## Finding a crystal with the wanted density among crystals of three elements

To find which of 9 crystals of three elements had a density of 5.4 g/cm³ (tolerance 0.1 g/cm³), I calculated the density candidate by candidate using VASP with PBEsol.

The table below gives the known mean atomic mass of each candidate.

| candidate | mean atomic mass (u) |
|---|---|
| Rb3KCl4 (Pm-3m) | 55 |
| ZrHfS4 (R-3m) | 66 |
| Ta2CoCu (P4/mmm) | 121 |
| GaInSe2 (I222) | 86 |
| SiSn2C (R3m) | 69 |
| BaLaAg10 (Pmmm) | 113 |
| ZrVSi4 (P2/c) | 42 |
| Nb3AsP2 (Cm) | 69 |
| Ga7Sb2As5 (R3m) | 79 |

I relied on a trend seen in earlier results for crystals of three elements: a higher mean atomic mass mostly came with a higher density.

First I calculated Ta2CoCu. Its density was 14.3 g/cm³.

That was too high, so I took a crystal with a lower mean atomic mass next: Rb3KCl4, with a mean atomic mass of 55 u. It gave 2.7 g/cm³.

Since the value was too low, I went for Ga7Sb2As5, with a higher mean atomic mass of 79 u. It came out at 5.4 g/cm³.

The result was within the tolerance, so the search among the crystals ended here after three runs.